## Which biaxial strain in the (001) plane gives Ru2SnPb3O9 (P4/mmm) the wanted density

Search over the biaxial strain in the (001) plane for Ru2SnPb3O9 (P4/mmm), target density 8.986 g/cm³, tolerance 0.020 g/cm³. Method PET-OMat-S, program UPET. Available settings for the runs: 0, +1.5, +3 and +4.5 %. No other values can be run.

Initial setting 0 %. Result: 9.135 g/cm³. The value is too high. Stretching a crystal usually lowers its density, so the search moves to +3 %, which gives 8.846 g/cm³. Straight-line estimate: +1.5 %. Next run at the nearest available setting, +1.5 %. Result 8.991 g/cm³. The target was 8.986 g/cm³, and this result is within tolerance. Done.